**Results of the formation energy search over crystals that contain molybdenum**

Here is the search for a formation energy of -0.3928 eV/atom, within 0.0300 eV/atom, among 10 crystals that contain molybdenum. Each candidate was calculated in turn with PBEsol in GPAW. For guidance I had the mean atomic mass of all candidates already, as in this table.

```
candidate             mean atomic mass (u)
TaMoSnC (Pmm2)                         102
WMoSO9 (P2/m)                           38
FeMo7 (Im-3m)                           91
Nb2WMo2 (C2/m)                         112
TiAlMo2C2 (P6_3/mmc)                    48
TaMoCN (Pmm2)                           76
ZrMoSi (P-62m)                          72
Ti2PtMoSi4 (Pm)                         62
W7Mo (Pm-3)                            173
TaNbMoC3 (P3m1)                         68
```

Earlier results for crystals that contain molybdenum show that those with a higher mean atomic mass mostly have a higher formation energy as well, so I used that to guide the choice. The first candidate was WMoSO9, and its formation energy came out as -1.4251 eV/atom. Too low, so I picked TaMoSnC, whose mean atomic mass of 102 u is higher. Its result was 0.8348 eV/atom. A straight line through the last two results puts the target at a mean atomic mass of about 67 u. Of the candidates left, TaNbMoC3 comes nearest (68 u), and it gave -0.4114 eV/atom. That matches the target of -0.3928 eV/atom, so the search among the crystals ended here after three runs.